Screening crystals with the antifluorite structure for a target minimum direct gap

Sought among 11 crystals with the antifluorite structure: a minimum direct gap of 2.216 eV, within 0.200 eV. Candidates are calculated one at a time with HSE06 in VASP 6.6.1. Before these calculations, all structures were relaxed with PBEsol.

Already known mean atomic mass per candidate:

| candidate | mean atomic mass (u) |
|---|---|
| Ca2Sn | 66.3 |
| Rb2S | 67.7 |
| K2Se | 52.4 |
| Be2C | 10.0 |
| K2O | 31.4 |
| K2Pt | 91.1 |
| K2S | 36.8 |
| Li2O | 10.0 |
| Ba2Si | 100.9 |
| Na2S | 26.0 |
| Mg2Ge | 40.4 |

The search is guided by earlier results for crystals with the antifluorite structure: where the mean atomic mass is higher, the minimum direct gap is mostly smaller.

Candidate 1 is K2O, with a minimum direct gap of 3.719 eV.

The result is too high, which points to a higher mean atomic mass. The next candidate is therefore K2Se, with a mean atomic mass of 52.4 u, and it gives 3.267 eV.

Above the target, so a higher mean atomic mass is tried next. Rb2S, at 67.7 u, gives 3.446 eV.

For Rb2S the value went the wrong way, so mean atomic mass is not the only factor. Continuing. Since the value is too high, K2Pt is chosen next for its higher mean atomic mass of 91.1 u. It yields 2.336 eV.

Close enough to 2.216 eV, so this is the crystal sought.